Finding a crystal with a given band gap among crystals that contain indium

The task is to find which of 10 crystals that contain indium has a band gap of 1.59 eV, give or take 0.06 eV. Each candidate is calculated in turn with r2SCAN, using the unnamed code.

Earlier calculations already provide the volume per atom of each candidate, as listed below.

| candidate | structure | volume per atom (Å³) |
|---|---|---|
| Al2InN3 | P1 | 11.96 |
| InSb | wurtzite | 35.24 |
| In2O3 | P-3m1 | 12.35 |
| InSe2 | P4/nmm | 23.73 |
| In3Sb | Cu3Au type | 27.41 |
| InSe | CsCl type | 23.24 |
| Ga3InP4 | Amm2 | 21.59 |
| GaInAs2 | P-4m2 | 25.54 |
| InP | CsCl type | 19.90 |
| InSe2 | rutile | 27.92 |

Among crystals that contain indium, a larger volume per atom has mostly gone together with a smaller band gap in earlier results, and the search makes use of this. For InSe2 (rutile), tried first, the band gap is 0.00 eV. Too low, so we move to a smaller volume per atom. The choice is In2O3, whose volume per atom is 12.35 Å³, and its result is 1.32 eV. To bring the value up toward the target, we take Al2InN3 (P1), with a smaller volume per atom of 11.96 Å³. Its result is 2.63 eV. No crystal turns up at the end of this search. What the calculations have shown, combined with the rule used to pick candidates, is that the right volume per atom should fall between 11.96 Å³ and 12.35 Å³. None of the candidates still untested has a value in that interval. Among the three runs carried out, In2O3 came nearest, at 1.32 eV.